**Search among sheets that contain tin for a given minimum direct gap**

Among 12 sheets that contain tin, one is sought whose minimum direct gap lies within 0.07 eV of 1.67 eV. Each candidate is calculated in turn with vdW-DF-cx in SIESTA. Earlier calculations give the following values of mean nearest-neighbour distance for the candidates.

```
candidate,form,mean nearest-neighbour distance (Å)
GeSnSb4Te8,single layer,3.03
SnI2,single layer,3.20
PtSnSe3S,single layer,2.52
PtSnS4,single layer,2.44
SnO,4 layers,2.26
SnBiSbTe4,single layer,3.09
ZrSn2S6,single layer,2.58
GeSnSe4,single layer,2.64
Sn3PbO4,single layer,2.24
CaSn3O4,single layer,2.20
HfSnS4,single layer,2.56
GeSn3O4,single layer,2.15
```

The choice is guided by earlier results for sheets that contain tin: in most of them, a larger mean nearest-neighbour distance is accompanied by a smaller minimum direct gap.

GeSnSe4 is calculated first, giving a minimum direct gap of 0.45 eV.

This is too low, so a crystal with a smaller mean nearest-neighbour distance is taken next: GeSn3O4, with 2.15 Å. It gives 2.70 eV.

On a linear estimate the target corresponds to a mean nearest-neighbour distance of about 2.37 Å. Among those left, PtSnS4 lies closest with 2.44 Å. Its result is 1.70 eV.

This crystal is therefore the one sought, and no further candidates are examined.